Calculations with PBEsol in VASP were used to find the share of Hf replaced by Nb at which the bulk modulus of HfC (rock salt) came to 254.71 GPa, to within 3.00 GPa. Runs were available for 0, 25, 50, 75 and 100 %, and only for these.

The run at 75 % came first and yielded 305.85 GPa. A second run was made at 100 %, because the value was too high and one run did not show the direction. This run gave 321.55 GPa. Going the other way, the next run at 25 % gave 273.14 GPa. The step had been in the right direction but too short. The next run, at 0 %, went further and gave 255.73 GPa. The result lay within the tolerance of the target, so no further runs were made.